Finding the strain along [110] under uniaxial stress that gives CdSe (zinc blende) a chosen uniaxial stress

My aim was to find the strain along [110] under uniaxial stress for which the uniaxial stress of CdSe (zinc blende) comes to −0.652 GPa with an accuracy of 0.100 GPa. I did this with PBEsol in the unnamed code. My calculations are limited to the settings -3, -1.5, +1.5 and +3 %.

For a starting point I chose +3 %. This gave 1.281 GPa. Because more stretching needs more tensile stress, and my value was too high, I tried −1.5 % next and obtained −0.672 GPa. Because this result is within the tolerance of the target, I did not need any further runs.